The question is which of 11 crystals that contain arsenic has a band gap of 1.57 eV, within 0.06 eV. I calculated candidates one at a time using r2SCAN in GPAW 26.7.0. All structures come from an earlier relaxation with PBE. The candidates, with their known mean atomic mass:

```
candidate	mean atomic mass (u)
GaBSbAs (R3m)	69
MgSiAs2 (I-42d)	51
Al2Ga2InAs5 (Cm)	68
Ag2SnAs2S6 (P-3)	62
InBSbAs (Pmm2)	81
Al8AsP7 (Pmm2)	32
GaIn3As4 (P-43m)	89
Al4Sb3As (Amm2)	69
Ga3AlAs4 (P-43m)	67
Ga3SbAs2 (Cm)	80
AlAs (rock salt)	51
```

I chose the next candidate using a trend from earlier results for crystals that contain arsenic: where the mean atomic mass is higher, the band gap is mostly smaller.

1. First candidate: Ag2SnAs2S6, with 0.16 eV.
2. That is too low, so next is a crystal with a lower mean atomic mass: Al8AsP7, with 32 u. It gives 1.80 eV.
3. That is too high, so next is a crystal with a higher mean atomic mass: MgSiAs2, with 51 u. It gives 1.57 eV.

That matches the target of 1.57 eV within the tolerance, so this crystal is the one, found after three runs.